## Finding the pressure that gives GePbP2 (R3m) the volume per atom I want

The question is at which pressure the volume per atom of GePbP2 (R3m) reaches 26.1 Å³, within 0.2 Å³, and rev-vdW-DF2 calculations in CP2K are used to find it. Keep in mind that the available settings are limited to 0, 1.5, 3 and 6 GPa.

At 0 GPa, the first result is 28.8 Å³.

At this point the result is too high. We know that pressure lowers the volume per atom, so the search moves to 3 GPa, and that run gives 26.2 Å³. This is close enough to the target of 26.1 Å³, and the search ends after two runs.